Among 12 crystals of space group R3m, we look for an elastic constant C44 of 67.69 GPa, within 2.00 GPa. One candidate at a time, PBE calculations in CP2K 2026.2 give the elastic constant C44. Previous calculations supply the mean nearest-neighbour distance for all candidates. We list them here.

| candidate | mean nearest-neighbour distance (Å) |
|---|---|
| CdPbTeSe | 3.020 |
| Bi5Sb3 | 3.039 |
| CaZnAsI | 2.801 |
| ZnGeN2 | 1.899 |
| B2PN | 1.696 |
| CdPbTeS | 2.948 |
| Al2AsP | 2.413 |
| Hf2GeSn | 2.800 |
| Ga2AsP | 2.421 |
| InBP2 | 2.138 |
| In2AsP | 2.615 |
| AlGaSbAs | 2.548 |

The choice of candidates follows earlier results for crystals of space group R3m, in which those with a larger mean nearest-neighbour distance mostly show a lower elastic constant C44.

We begin with CdPbTeS and obtain an elastic constant C44 of 15.12 GPa. We need a higher result, so we take Ga2AsP, with a smaller mean nearest-neighbour distance of 2.421 Å. The calculation gives 41.07 GPa. From the last two points, a straight line gave about 1.880 Å for the mean nearest-neighbour distance at the target. ZnGeN2, with 1.899 Å, was nearest among those left and gave 67.57 GPa. This crystal meets the target of 67.69 GPa, so the search ends after three runs.